Which of 11 crystals of space group Cmcm has a density of 4.007 g/cm³, within 0.200 g/cm³? To answer this, the density is calculated with MACE-MPA-0 in MACE for one candidate after another. The following table gives the mean atomic mass of every candidate. These values are known beforehand.

```
candidate	mean atomic mass (u)
Ni2CuSn	75
Al2Cu	39
ZrHfAl6	54
InCd2C	88
MgAl2Cu	35
YGeSn	93
Na2TeO4	34
SrCaZnN2	44
Na2SeO4	27
CrHO2	21
TaSi2	79
```

The selection is guided by a trend seen in earlier results for crystals of space group Cmcm: a higher mean atomic mass mostly comes with a higher density.

We start with TaSi2, which gives 9.030 g/cm³.

Since the value is too high, the next choice is CrHO2, with a lower mean atomic mass of 21 u. The result is 4.063 g/cm³.

With this result, the search for a crystal near 4.007 g/cm³ is complete.